The biaxial strain in the (0001) plane at which BaAlSiH (P3m1) attains a prescribed band gap

The target is a band gap of 0.752 eV for BaAlSiH (P3m1), with a tolerance of 0.004 eV. The biaxial strain in the (0001) plane is varied between runs, each calculated with PBE in SIESTA. At settings other than -2.4, -1.6, -0.8 and 0 %, no runs could be done.

The calculation at -0.8 % serves as a starting point and gives 0.703 eV. Being too low, the result calls for a change of setting whose direction is not yet known. The run at -1.6 % gives 0.724 eV. A straight line through the last two runs reaches the target at about -2.67 %. The nearest available setting is -2.4 %, which gives 0.752 eV. The result therefore agrees with the target of 0.752 eV within the tolerance, and no further run is needed.

The runs described above are listed below in the order in which they were carried out.

| strain (%) | band gap (eV) |
|---|---|
| -0.8 | 0.703 |
| -1.6 | 0.724 |
| -2.4 | 0.752 |